Which of 12 crystals that contain indium reaches a band gap of 0.972 eV, to within 0.040 eV? Candidates are calculated in turn with PBE in VASP 6.6.1. Geometries come from a separate, earlier relaxation with PBEsol. The table gives the known mean atomic mass of every candidate.

| candidate | mean atomic mass (u) |
|---|---|
| AlGaIn2As4 (Cm) | 78.25 |
| GaInTe2 (I222) | 109.94 |
| Y2InN3 (Immm) | 55.78 |
| Al4In2As3P3 (P3m1) | 54.60 |
| InCuTe2 (I-42d) | 108.39 |
| BaSrIn2As2 (Pm) | 100.74 |
| InFe3Ir4 (Pmmm) | 131.40 |
| GaInP2 (P3m1) | 61.62 |
| LaMn4In8 (I4/mmm) | 98.25 |
| InGe (I-4m2) | 93.72 |
| Mn3In2Co3N2 (Pmmm) | 59.93 |
| InAlN2 (P3m1) | 42.45 |

Among crystals that contain indium, a higher mean atomic mass mostly goes with a smaller band gap, according to earlier results. The search uses this trend to pick the next candidate.

The search opens with BaSrIn2As2, at 0.328 eV. Since the result falls short of the target, the next choice is Mn3In2Co3N2, whose mean atomic mass of 59.93 u is lower. It yields 0.000 eV. The result for Mn3In2Co3N2 moved away from the target, against the rule of thumb, so the mean atomic mass is not all that matters. The search continues. With the result below the target, the search moves to a lower mean atomic mass and takes InAlN2 (42.45 u), which gives 0.998 eV. With this result the crystal sought is found, and no further candidates are examined.